Calculations with PBE+D3(BJ) in Quantum ESPRESSO 7.5, carried out for one candidate at a time, are used to find which of 11 crystals of space group I4/mmm that contain oxygen has a lattice parameter a of 3.263 Å within 0.020 Å.

The table below lists the candidates together with their known mean atomic mass.

```
candidate      mean atomic mass (u)
Sr2CdCu2Bi2O8                 64.05
Ca2CuBr2O2                    47.93
SrO2                          39.87
BaO2                          56.44
Sr2MgCu2Bi2O8                 58.17
CaO2                          24.03
Bi2SeO2                      105.79
Zn3Pb2P2O2                    78.28
Sr2CuI2O2                     74.94
Sr4As2O                       73.76
Sr2CaCu2Bi2O8                 59.22
```

Earlier calculations on crystals of space group I4/mmm that contain oxygen indicate that mean atomic mass and lattice parameter a mostly rise together: a higher mean atomic mass usually accompanies a larger lattice parameter a. The candidates are chosen accordingly.

Calculated first, BaO2 has a lattice parameter a of 3.823 Å. As the result exceeds the target, the next candidate has a lower mean atomic mass. This is CaO2, at 24.03 u, which gives 3.268 Å. This crystal thus meets the target of 3.263 Å within the tolerance and ends the search after two runs.